This page tracks a search: what biaxial strain in the plane normal to [111] brings the band gap of GaN (zinc blende) to 2.22 eV, to within 0.01 eV? The calculations use r2SCAN in the unnamed plane-wave code. We pick the answer from -2.5, -2.08, -1.67, -1.25, -0.83, -0.42 and 0 %, because those are the only settings we can run.

The first run, at 0 %, gives 2.17 eV. We begin at the edge of the range and get a value that is too low. This leaves one direction open, so we continue with -1.25 % and obtain 2.25 eV. Fitting a straight line to the last two runs puts the target near -0.78 %. We take -0.83 %, the closest setting, which yields 2.22 eV. This meets the target of 2.22 eV within the tolerance, which ends the search after three runs.